The aim is to find, among 12 crystals of space group I4/mmm, one with a volume per atom of 14.13 Å³ to within 0.20 Å³. Candidates are calculated one after another using optPBE-vdW in VASP.

Known values of the mean atomic mass for all candidates appear in the table below.

| candidate | mean atomic mass (u) |
|---|---|
| VGe2 | 65.4 |
| MoGe2 | 80.4 |
| NbF4 | 33.8 |
| Cu2Pt | 107.4 |
| HgF | 109.8 |
| NiCu2 | 61.9 |
| TiAu2 | 147.3 |
| Mn2Al | 45.6 |
| BaO2 | 56.4 |
| Cu2Ag | 78.3 |
| TiPd2 | 86.9 |
| Cu2Pd | 77.8 |

Guided by earlier results for crystals of space group I4/mmm, in which a higher mean atomic mass mostly came with a larger volume per atom, the search picks its candidates accordingly. First in line is NbF4. Its calculated volume per atom is 13.70 Å³. Because the last result is too low, Mn2Al is chosen next for its higher mean atomic mass, 45.6 u. It yields 11.62 Å³. With Mn2Al, the value moves away from the target despite the rule of thumb, so the mean atomic mass cannot be all that counts. The search proceeds. A higher mean atomic mass is needed after this low result, and Cu2Pd, at 77.8 u, is calculated next, giving 13.31 Å³. The last two results, on a straight line, point to a mean atomic mass near 93.4 u. Among the candidates not yet calculated, TiPd2 (86.9 u) lies nearest and gives 15.69 Å³. According to a linear estimate from the last two results, the target corresponds to a mean atomic mass of about 80.9 u. The nearest remaining candidate is MoGe2, at 80.4 u, which yields 15.60 Å³. This is too high, so a crystal with a lower mean atomic mass comes next: Cu2Ag, whose mean atomic mass is 78.3 u. It gives 14.20 Å³. Since its value falls within the tolerance, this crystal is the one sought.